At which number of layers does the electron affinity of ZrS2 (CdI2 type) come to 5.292 eV, within 0.006 eV? The question was answered with PBE calculations carried out in VASP 6.6.1. Before these calculations, all structures were relaxed with PBE+D3(BJ). Runs are available at 1, 2, 3 and 5 layers and at no other settings, which means the setting in question can only be one of these.

The initial run is made at 2 layers and gives 5.361 eV. Since the value is too high and one run cannot indicate the direction, a second calculation is carried out at 3 layers, with a result of 5.393 eV. Having gone the wrong way, the search continues on the other side, at 1 layer, with a result of 5.292 eV. This lies within the tolerance, so the search ends here after three runs.